This section asks one question. What biaxial strain in the (001) plane gives SiO2 (C2) a minimum direct gap of 6.229 eV, within 0.008 eV? Runs with rSCAN in VASP 6.6.1 settle it. The geometries come from an earlier relaxation with PBEsol. The available settings are -1.5, 0, +1.5 and +3 %. No others can be used.

The search begins at +1.5 %, with a result of 6.312 eV.

The value is too high. A single run gives no direction, so we try 0 %. The result is 6.367 eV.

Drawing a straight line through the last two results gives about +3.8 %. The run at +3 %, the nearest setting, yields 6.224 eV.

This matches the target within the tolerance, so the search ends after three runs.